**Screening crystals that contain iodine for a wanted minimum direct gap**

Among 13 crystals that contain iodine, one with a minimum direct gap of 3.90 eV (tolerance 0.10 eV) is sought. Each candidate is calculated in turn with PBE+D3 in GPAW. From earlier calculations, the candidates have the following formation energies.

```
candidate                  formation energy (eV/atom)
SbI3 (R-3)                                      -0.66
CsBaI3 (cubic perovskite)                       -1.95
CsSrI3 (cubic perovskite)                       -1.96
AsI3 (R-3)                                      -0.50
CsSnI3 (cubic perovskite)                       -1.25
CdHgI4 (P-4m2)                                  -0.69
MgZnPI (P3m1)                                   -0.51
CsGeI3 (cubic perovskite)                       -1.15
Na3I2Cl (P-3m1)                                 -1.66
BiI3 (R-3)                                      -0.77
MgZnAsI (P3m1)                                  -0.47
CsPbI3 (cubic perovskite)                       -1.31
CdIBr (P3m1)                                    -0.93
```

The choice is guided by earlier results for crystals that contain iodine: a higher formation energy mostly means a smaller minimum direct gap.

1. CdHgI4 comes first and yields 1.56 eV.
2. The result is too low. CsBaI3, with the lower formation energy of -1.95 eV/atom, follows and gives 3.74 eV.
3. Below the target, so a lower formation energy is needed: CsSrI3, at -1.96 eV/atom, gives 3.95 eV.

This is the crystal sought. The search took three runs.